To determine the biaxial strain in the (001) plane at which TiO2 (C2/m) attains a minimum direct gap of 2.859 eV, within 0.007 eV, a series of AM05 calculations was carried out in VASP. The crystal structures used in these calculations had previously been relaxed with PBEsol. Only the settings 0, +0.8, +1.6 and +2.4 % can be examined, as the runs are restricted to these values.

The search begins at 0 %, where the value is 2.960 eV. With the first run placed at one end of the range of settings and its result too high, the remaining candidates all lay on one side, and the following run, at +1.6 %, gave 2.860 eV. That result falls within the tolerance, which brought the search to an end.